To find the biaxial strain in the (0001) plane giving CdHgTeS (P3m1) a mean nearest-neighbour distance of 2.5960 Å (tolerance 0.0010 Å), a series of Stillinger-Weber calculations was run in LAMMPS. Calculations are available only at the following settings: -2, -1, 0, +1 and +2 %.

The first run, at 0 %, gives 2.6004 Å. The current result is too high. Since stretching a crystal usually moves its atoms apart, the next run uses −2 %, on the side this indicates. It gives 2.5866 Å. A straight line through the last two runs reaches the target at about −0.6 %. The nearest available setting is −1 %, which gives 2.5932 Å. The target of 2.5960 Å falls between the results for −1 % and 0 %, which are neighbouring settings, but neither result is within the tolerance. No available setting meets the target. The nearest result is 2.5932 Å, from −1 %. A straight line between the two results gives 2.5960 Å at about −0.6 %.